The question to be answered is which of 13 crystals of three elements has a minimum direct gap of 1.651 eV, within 0.070 eV. The minimum direct gap is calculated for one candidate at a time with PBE in GPAW. Prior to these calculations, each crystal structure was relaxed with rVV10.

The mean atomic mass of each candidate is already known and is listed below.

| candidate | mean atomic mass (u) |
|---|---|
| GeSnSe2 (Pmc2_1) | 87.32 |
| WMoO6 (Pmn2_1) | 46.97 |
| GeSn3O4 (Cm) | 61.59 |
| ZnPbS2 (P6_3mc) | 84.17 |
| WMo3Te8 (Pmm2) | 124.37 |
| Ge2Sb2Te5 (P-3m1) | 114.09 |
| WMoO6 (Pmc2_1) | 46.97 |
| GeSb4Te7 (P-3m1) | 121.07 |
| BePbS2 (P-6m2) | 70.08 |
| W2Te3Se (P3m1) | 138.24 |
| Ga2Ge2O5 (P-3m1) | 40.52 |
| ZnPbSe2 (P6_3mc) | 107.63 |
| W2SeS3 (P3m1) | 90.47 |

For crystals of three elements, earlier results indicate that the minimum direct gap is mostly smaller where the mean atomic mass is higher. This trend is used in choosing the next candidate.

WMoO6 (Pmc2_1) is calculated first. The result is 2.138 eV.

Since the result exceeds the target, the next candidate should have a higher mean atomic mass. BePbS2 is chosen (70.08 u), and 1.065 eV is obtained.

The linear estimate from the last two results is a mean atomic mass of about 57.46 u. Since GeSn3O4, at 61.59 u, is the closest candidate remaining, it is calculated next, giving 1.663 eV.

This result is within the tolerance of the target, so the search among the crystals is complete.